For TiRu (CsCl type), the biaxial strain in the (001) plane is varied until the density reaches 8.54 g/cm³, within 0.01 g/cm³. Each value comes from PBE+rVV10L in VASP 6.6.1. Runs are restricted to -0.5, 0, +0.5 and +1 %, and no other settings can be requested.

The search begins at +1 %, with a result of 8.42 g/cm³.
So far the result is too low. It is known that stretching a crystal usually lowers its density, so +0.5 % is the next setting to try. It gives 8.48 g/cm³.
A linear estimate from the last two points puts the target near 0.00 %. We run at 0 %, the closest setting, and get 8.54 g/cm³.
The result lies within the tolerance, and the search ends after three runs.

For reference, the runs described above are listed here in order of execution.

| strain (%) | density (g/cm³) |
|---|---|
| 1 | 8.42 |
| 0.5 | 8.48 |
| 0 | 8.54 |